### Finding the biaxial strain in the (0001) plane that gives Cd3TeSeS (P3m1) a chosen maximum zone-centre phonon frequency without LO shift

The task is to find the biaxial strain in the (0001) plane at which Cd3TeSeS (P3m1) has a maximum zone-centre phonon frequency without LO shift of 266.1 cm⁻¹, within 0.7 cm⁻¹, using r2SCAN in VASP. Calculations are available only at -1.5, 0, +1.5 and +3 %.

The first result, at 0 %, is 267.8 cm⁻¹.

Too high, but a single run gives no direction. A second run at +1.5 % gives 264.3 cm⁻¹.

The neighbouring settings 0 % and +1.5 % bracket the target of 266.1 cm⁻¹, but neither result lies within the tolerance. The closest is 0 %, with 267.8 cm⁻¹. A straight line between the two results reaches the target at about +0.7 %.